**Search over pressure for a given phonon-limited hole mobility at 300 K of LiZnP (half-Heusler)**

The question addressed here is at which pressure the phonon-limited hole mobility at 300 K of LiZnP (half-Heusler) comes to 164.6 cm²/(V s), allowing a deviation of 8.0 cm²/(V s). Calculations with r2SCAN, run in VASP 6.6.1, are used to answer it. The mobility also draws on other calculations: HSE06 bands from VASP, and GGA electron–phonon couplings from Quantum ESPRESSO. Runs can be carried out at 0, 3, 6, 9 and 12 GPa and at no other settings.

The search begins at 0 GPa, where the result is 138.1 cm²/(V s).

The search began at one end of the settings, where the result turned out too low. Only one direction was left open after that, and the following run, at 6 GPa, gave 212.1 cm²/(V s).

According to a linear estimate based on the last two runs, the target is reached at about 2.1 GPa. The nearest available setting is 3 GPa, where the result is 164.6 cm²/(V s).

As this lies within the tolerance of the target, the search ended at this point.